The question is at which strain along [001] under uniaxial stress the volume per atom of LaYAl2O6 (Imm2) reaches 10.268 Å³, within 0.010 Å³. Calculations with PBEsol in VASP are used to answer it. Calculations are available only at -4.5, -3, -1.5 and 0 %.

A first run at 0 % gives 10.472 Å³. So far the value is too high. The relevant fact is that stretching a crystal usually gives it more volume. Accordingly, -3 % is tried next. Its result is 10.329 Å³.

A linear estimate based on the two most recent runs gives about -4.3 %. The nearest setting available is -4.5 %, and the result there is 10.264 Å³. This result is within the tolerance. No further run is needed.